The biaxial strain in the (001) plane is sought at which the maximum atomic spin moment of MnB (Cmcm) comes to 1.638 μB, within 0.005 μB. The maximum atomic spin moment is calculated with PBEsol in the unnamed code. Given: calculations can be carried out at 0, +1, +2 and +3 % and at no intermediate or further setting.

At 0 %, the first run gives 1.592 μB. The starting setting was at one end of the range, and it fell short. Hence only settings on the opposite side are left, and +2 % is tried next, giving 1.671 μB.

Estimate (straight line, last two runs): +1.2 %. Available setting closest to it: +1 %, with 1.636 μB. This is close enough to the target, and the search ends here after three runs.